Question: at which strain along [111] under uniaxial stress does the volume per atom of HfC (zinc blende) reach 15.791 Å³, within 0.008 Å³? Answered with SevenNet-l3i5+D3(BJ) calculations in SevenNet. Only the settings -1.2, 0, +1.2 and +2.4 % are open for runs.

Run 1 at +2.4 % yields 15.847 Å³. Current value: too high. It is known that stretching a crystal usually gives it more volume. This points to +1.2 % as the next setting, and it gives 15.789 Å³. This is within the tolerance, so the search ends.